At which strain along [110] under uniaxial stress does the band gap of ZrHfO4 (P-4m2) come to 4.068 eV, within 0.010 eV? Calculations with PBE, performed in GPAW, are used to answer this. Only the following settings can be evaluated: 0, +1, +2 and +3 %.

The first run, at 0 %, gives 4.253 eV.

With the first run at the limit of the range giving too high a value, the remaining settings all lie on one side of it. Of these, +2 % is taken next. The result is 4.068 eV. The result agrees with the target of 4.068 eV within the tolerance, so no further runs are needed.